**Searching among films with (11-20) faces that contain tellurium for a crystal with a chosen ionisation energy**

Target for this search: an ionisation energy of 5.82 eV, within 0.04 eV, among 11 films with (11-20) faces that contain tellurium. Candidates are calculated in turn with r2SCAN in GPAW 26.7.0. Each candidate's band gap, taken from earlier calculations, appears in the following table.

```
candidate          crystal structure   film  band gap (eV)
MgHgTe2(11-20)                   R3m  9.2 Å           1.70
Zn3Te2Se(11-20)                 P3m1  6.4 Å           2.09
YTeCl(11-20)                  P6_3mc  4.2 Å           2.30
Sn3TeSe2(11-20)                P-3m1  4.4 Å           1.29
MgCdTe2(11-20)                  P3m1  9.2 Å           2.53
CdPbTeS(11-20)                   R3m  4.2 Å           2.03
MgZnTe2(11-20)                   R3m  8.8 Å           2.62
GeSnTeSe(11-20)                  R3m  8.4 Å           0.95
ZnCd2TeSe2(11-20)               P3m1  8.8 Å           1.84
ZnHgTeSe(11-20)                 P3m1  8.6 Å           1.47
Ge2SnTe2Se(11-20)               P3m1  8.4 Å           0.93
```

Earlier results for films with (11-20) faces that contain tellurium show that those with a larger band gap mostly have a higher ionisation energy. This guides the choice among the candidates.

For the first candidate, MgHgTe2(11-20), the ionisation energy comes out at 5.63 eV. Since the result is too low, CdPbTeS(11-20) is chosen next for its larger band gap of 2.03 eV, and it gives 5.34 eV. This moved away from the target. Clearly band gap is not the only factor, as CdPbTeS(11-20) shows, and the search continues. Since the result is too low, MgZnTe2(11-20) is chosen next for its larger band gap of 2.62 eV, and it gives 5.80 eV. This crystal is the one that was looked for, and the search ends here.